At which share of Sn replaced by Pb does the longitudinal speed of sound of ThCoSn (P-62m) reach 4.0 km/s, within 0.1 km/s? We answer this with PET-OMat-S calculations in UPET 0.3.1. Runs are only possible at the settings 0, 33.3, 66.7 and 100 %.

At 66.7 %, the calculation gives 3.6 km/s. The result lies below the target. To find the direction, a second run at 100 % follows, giving 3.5 km/s. This step increased the distance to the target, so we try 33.3 % instead and get 3.8 km/s. The last step went the right way but not far enough, so the next run is at 0 %. It gives 4.0 km/s. With this result inside the tolerance, the search is complete.

The following table gives every run from this page in the order it was made.

| share replaced (%) | longitudinal speed of sound (km/s) |
|---|---|
| 66.7 | 3.6 |
| 100 | 3.5 |
| 33.3 | 3.8 |
| 0 | 4.0 |